Which of 11 crystals that contain germanium has a longitudinal speed of sound of 4.9 km/s, within 0.1 km/s? The longitudinal speed of sound is calculated with SevenNet-l3i5 in SevenNet, one candidate at a time. The mean atomic mass of each candidate is already known and is listed below.

| candidate | structure | mean atomic mass (u) |
|---|---|---|
| Mo2GeC | P-6m2 | 69.14 |
| Al2Ga2GeO8 | C2/m | 30.31 |
| Hf3Co3Si2Ge | P-6 | 93.45 |
| In2CdGeO6 | P-6m2 | 51.07 |
| Ge3SnTe2Se2 | Pm | 93.72 |
| ScGaSiGeO7 | P1 | 29.76 |
| Si3GeSn2C4 | R3m | 44.23 |
| Al2Co9Ge | P-3m1 | 54.75 |
| W3Si5Ge | Cm | 84.95 |
| Ta3Co3SiGe2 | P-6 | 99.22 |
| Sr2GePbO6 | Fm-3m | 55.11 |

In earlier results for crystals that contain germanium, the longitudinal speed of sound is mostly lower when the mean atomic mass is higher. This relation is used to select the next candidate.

The search starts with Si3GeSn2C4, which gives 6.8 km/s.

Too high. Moving to a higher mean atomic mass, the next candidate is W3Si5Ge (84.95 u), with a result of 5.9 km/s.

Since the value exceeds the target, a crystal with a higher mean atomic mass is chosen next. This is Ge3SnTe2Se2, at 93.72 u, which gives 2.7 km/s.

Drawing a straight line through the two latest results gives a mean atomic mass of roughly 87.69 u. Among the candidates left, Hf3Co3Si2Ge (93.45 u) is closest and gives 4.9 km/s.

The search ends here, since this crystal meets the target within the tolerance.